At which biaxial strain in the (001) plane does the electron mean free path at 300 K of Cu (fcc) come to 40.7 nm, within 0.1 nm? To answer this, r2SCAN calculations are run in the unnamed code at several settings. No run can be made at settings other than -1.6, -0.8, 0, +0.8 and +1.6 %.

The starting point is 0 %, and the result there is 40.0 nm. The value so far is too low, but one run gives no direction. A second run at −0.8 % gives 40.3 nm.

A linear estimate from the last two results places the target near −1.87 %. The next run is therefore at −1.6 %, the closest setting available, and it gives 40.7 nm. The search is complete after three runs, because this value is within the tolerance.